## Tuning the mean nearest-neighbour distance of CoPd (R-3m) through the thickness of a film with (11-20) faces

In this exercise we ask at which thickness of a film with (11-20) faces the mean nearest-neighbour distance of CoPd (R-3m) reaches 2.4793 Å, within 0.0020 Å. We answer the question with PBEsol calculations in VASP. Keep in mind that runs are available only at 5.3, 6.6, 7.9 and 9.2 Å, so the answer has to be one of these values.

We begin with a run at 5.3 Å, which gives 2.4320 Å. Run one took an extreme setting and fell short. Settings on one side are all that is left. Trying 7.9 Å gives 2.4739 Å. The last step went in the right direction but not far enough, so we go on to 9.2 Å, which gives 2.4804 Å. That is close enough to the target of 2.4793 Å, and the search stops after three runs.